The mean nearest-neighbour distance of Sc5InN6 (P4/mmm) depends on the biaxial strain in the (001) plane. Which biaxial strain in the (001) plane gives 2.228 Å, within 0.004 Å? r2SCAN calculations in VASP 6.6.1 are used to find out. Runs are available only at -3, -2, -1 and 0 %.

Starting at 0 % gives 2.244 Å. The value is too high, and stretching a crystal usually moves its atoms apart. So -2 % comes next. It gives 2.221 Å. A straight line through the two latest runs meets the target at about -1.4 %. At -1 %, the nearest setting, the run gives 2.240 Å. No setting meets the target. The target of 2.228 Å lies between the results for -2 % and -1 %, but neither is within the tolerance. The closest is -2 %, with 2.221 Å. A straight line between the two results reaches 2.228 Å at about -1.6 %.